### Finding the biaxial strain in the (001) plane that gives W4Se7S (Pm) a wanted volume per atom

Question: at what biaxial strain in the (001) plane is the volume per atom of W4Se7S (Pm) equal to 18.294 Å³, within 0.030 Å³? Method: GFN1-xTB calculations with tblite. The choice is limited to -1, -0.5, 0, +0.5 and +1 %, the only settings at which runs can be made.

The search begins at 0 %, which gives 18.594 Å³. Because stretching a crystal usually gives it more volume, a value that is too high points to -0.5 %. That run gives 18.435 Å³.

From the last two runs, a linear estimate puts the target at about -0.94 %. At -1 %, the nearest available setting, the result is 18.276 Å³. This is within the tolerance, so the search stops here.

For reference, the table gives every run in the order in which it was done.

```
strain (%)  volume per atom (Å³)
0                         18.594
-0.5                      18.435
-1                        18.276
```